At which biaxial strain in the (0001) plane would the band gap of NiCl2 (R-3m) come to 0.71 eV, within 0.01 eV? This was determined by vdW-DF-C09 calculations in SIESTA 5.4.2. Only the settings -3, -2, -1 and 0 % were available for the runs.

At 0 %, the first run gave 0.75 eV. A value that was too high came from the first run, which had used the setting at the end of the range. The search therefore continued with -1 % on the only side left, and this run gave 0.71 eV. The tolerance was met at this point, and the search ended.